At what share of O replaced by S does the volume per atom of BaO (rock salt) reach 29.5 Å³, within 0.6 Å³? This is determined by calculations with PBEsol in Quantum ESPRESSO 7.5. Calculations are possible at 0, 25, 50, 75 and 100 % and at no other settings.

The first run, at 100 %, gives 31.9 Å³.
The first value, obtained at the extreme setting, exceeds the target. Only one side is left open, and the next run, with 50 %, gives 27.1 Å³.
By a linear estimate from the last two runs, the target lies near 75 %. The closest available setting, 75 %, gives 29.7 Å³.
Since this is within the tolerance, the search is closed, having taken three runs in total.

The table below records each run in the order performed.

```
share replaced (%)  volume per atom (Å³)
100                                 31.9
50                                  27.1
75                                  29.7
```